Finding the biaxial strain in the (100) plane that gives HfTa2NbO8 (Imm2) a chosen density

Which biaxial strain in the (100) plane yields a density of 8.734 g/cm³ (within 0.010 g/cm³) for HfTa2NbO8 (Imm2)? We answer with PBE calculations in VASP 6.6.1. The set of possible settings consists of -0.8, 0, +0.8 and +1.6 % and nothing in between.

At 0 %, the first calculation yields 8.629 g/cm³. We know that stretching a crystal usually lowers its density. With the current value too low, this points to −0.8 %, which yields 8.732 g/cm³. This meets the target: at −0.8 %, the value is 8.732 g/cm³, close enough to 8.734 g/cm³ after two runs.